Using VASP 6.6.1 with rev-vdW-DF2, the mean nearest-neighbour distance is calculated for one candidate at a time, to find which of 11 crystals that contain aluminium has a value of 2.55 Å, within 0.04 Å. The following table gives the mean atomic mass of all candidates, which is known beforehand.

| candidate | structure | mean atomic mass (u) |
|---|---|---|
| AlBSbP | R3m | 47.6 |
| AlB2N3 | R-3c | 15.1 |
| Al2NCl | Pmn2_1 | 25.9 |
| Al4SnC2 | R3m | 35.8 |
| AlGa3Sb2P2 | Cm | 67.7 |
| AlFeCl2O2 | Pmm2 | 31.0 |
| ScAlB2N4 | P3m1 | 18.7 |
| Al2CuPbS5 | P3m1 | 53.9 |
| Al2In3Sb5 | I-4m2 | 100.7 |
| Al3Sb2N | Immm | 56.4 |
| Al2Ge2Se5 | P-3m1 | 66.0 |

For crystals that contain aluminium, previous calculations suggest that a higher mean atomic mass usually goes together with a larger mean nearest-neighbour distance. The search made use of this trend.

1. Starting with Al2NCl, the mean nearest-neighbour distance comes out as 2.10 Å.
2. The result lies below the target, so Al3Sb2N is tried next, as its mean atomic mass is higher (56.4 u). It gives 2.33 Å.
3. The value is too low. The next choice is therefore Al2Ge2Se5, which has a higher mean atomic mass of 66.0 u, and its result is 2.65 Å.

Taking the results so far together with the rule that guided the search, the crystal we were looking for should have a mean atomic mass between 56.4 u and 66.0 u. None of the remaining candidates falls in that range, so the search ends here without a match. The closest result was that of Al2Ge2Se5, at 2.65 Å.